**Matching a target effective hole mass within crystals that contain silicon**

Among 11 crystals that contain silicon, we look for an effective hole mass of 1.503 mₑ, within 0.050 mₑ, and run PBEsol in VASP on one candidate at a time. Each candidate already has a calculated band gap, shown in the table.

| candidate | structure | band gap (eV) |
|---|---|---|
| Si5GeSn3C9 | P31m | 0.72 |
| SiSn3O8 | P2/m | 1.35 |
| Ti3Si3N8 | R3 | 1.63 |
| Cd2Si2SbAs3 | C2 | 0.32 |
| Si2GeSnO8 | Pm | 2.28 |
| Si5SnC6 | P31m | 2.30 |
| HgSiO3 | C2/m | 0.52 |
| ZrSiO4 | P2_12_12 | 3.06 |
| TaInSi2O8 | I-4m2 | 3.65 |
| SiGe2SnO8 | Cmm2 | 1.72 |
| NbSi2BiO8 | I-4m2 | 1.02 |

The choice follows a trend in earlier results for crystals that contain silicon: a larger band gap usually comes with a larger effective hole mass.

We begin with NbSi2BiO8, which gives 0.554 mₑ. Since the value lies below the target, we choose a larger band gap and calculate Si5SnC6 (2.30 eV), which gives 0.667 mₑ. The value falls short, so we move to TaInSi2O8, with a larger band gap of 3.65 eV. It returns 2.485 mₑ. A linear estimate from the last two results suggests a band gap of about 2.92 eV. Among those left, ZrSiO4 is closest with 3.06 eV. Its result is 1.477 mₑ. That matches the target of 1.503 mₑ, and the search stops after four runs.